The question is at which biaxial strain in the (001) plane the volume per atom of Mg3Hf2O7 (Cmc2_1) reaches 11.39 Å³, within 0.03 Å³. I answer it with PBEsol calculations in VASP. I can run the calculation at 0, +1.5, +3 and +4.5 % and at no other setting.

The first run, at 0 %, gives 11.15 Å³. The value so far is too low. Since stretching a crystal usually gives it more volume, I moved to +3 %, which gave 11.61 Å³. A linear estimate from the last two points puts the target near +1.6 %. I ran the closest setting, +1.5 %, and got 11.39 Å³. This is close enough to the target of 11.39 Å³, and the search ends after three runs.